Target: a volume per atom of 35.01 Å³ for LaSb (rock salt), within 0.06 Å³. The setting varied is pressure, and each run uses r2SCAN in VASP 6.6.1. The choice of setting is confined to 0, 0.5, 1 and 2 GPa.

At 0 GPa, the first result is 35.30 Å³.

So far the value is too high. It is known that pressure lowers the volume per atom. Accordingly, 0.5 GPa is tried next and gives 34.99 Å³.

The result is close enough to the target, and no further runs are needed.

Interpolation between the runs puts exactly 35.01 Å³ at about 0.468 GPa.